A survey of crystals of space group P-3m1 in search of a wanted minimum optical phonon frequency

The question here is which of 10 crystals of space group P-3m1 has a minimum optical phonon frequency of 57.60 cm⁻¹, within 3.00 cm⁻¹. The minimum optical phonon frequency is calculated with PBE in Quantum ESPRESSO 7.5, one candidate at a time.

We begin from the volume per atom of each candidate, known from earlier calculations and shown in the table below.

```
candidate  volume per atom (Å³)
BaCd2P2                  26.117
SrMg2N2                  14.666
Y2O3                     13.762
Cs2PtC2                  29.858
Hf2SN2                   14.492
HfTi2CN2                 10.609
ScGaCu2O4                12.195
Na3ICl2                  26.932
ScAl3O6                   9.915
Y2SeO2                   17.501
```

Earlier results help here. Among crystals of space group P-3m1, those whose volume per atom is larger mostly have a minimum optical phonon frequency that is lower, and this guides the choice.

A first calculation for ScAl3O6 yields a minimum optical phonon frequency of 138.46 cm⁻¹.

This is too high, so we turn to a crystal with a larger volume per atom: BaCd2P2, with 26.117 Å³. It gives 66.50 cm⁻¹.

From a linear estimate based on the last two candidates, a volume per atom of about 28.121 Å³ should meet the target. The nearest remaining crystal is Na3ICl2, with 26.932 Å³, and its result is 55.74 cm⁻¹.

This is the crystal that was sought, so the search ends here.